The task is to find, among 12 crystals that contain aluminium, one whose minimum direct gap is 3.7 eV, within 0.1 eV. I calculate candidates one by one with HSE06 in the unnamed code. Before these calculations, PBEsol serves to relax the crystal structures.

For each candidate, the mean atomic mass is already known. The table gives it.

| candidate | mean atomic mass (u) |
|---|---|
| Y3AlN4 (R-3m) | 44 |
| Al2Ga2As3P (Amm2) | 56 |
| ScAlN2 (Pna2_1) | 25 |
| TaAlPb2O6 (Pmm2) | 72 |
| YAl3In2N6 (P3m1) | 40 |
| LuScAl2O6 (I-42m) | 37 |
| YAlGa2O6 (Cm) | 35 |
| AlIn5Sb6 (P3m1) | 111 |
| Al4Sb3As (P-43m) | 69 |
| AlBN2 (Cm) | 16 |
| NbAlO4 (P-4m2) | 31 |
| LuAl2GaO6 (R3) | 39 |

Earlier results for crystals that contain aluminium show that those with a higher mean atomic mass mostly have a smaller minimum direct gap, and I use that to guide the choice.

I start with ScAlN2, which gives 3.9 eV.

Since the result lies above the target, I pick NbAlO4, whose mean atomic mass is higher at 31 u. It gives 3.7 eV.

That is within the tolerance, so this is the crystal the search was for.